### Pressure needed for a chosen density in BAs (zinc blende)

Question: at which pressure does the density of BAs (zinc blende) reach 5.62 g/cm³, within 0.02 g/cm³? We answer this with PBEsol calculations in VASP. Only the settings 0, 3, 6, 9 and 12 GPa are available for runs.

The first run, at 0 GPa, gives 5.22 g/cm³.

So far the result is too low. From physics, pressure raises the density. The next setting is chosen on the side this points to. 3 GPa gives 5.33 g/cm³.

Drawing a straight line through the last two results gives about 10.9 GPa. The next run is at 12 GPa, the nearest option. The result is 5.62 g/cm³.

That is within the tolerance of the target. The search ends here.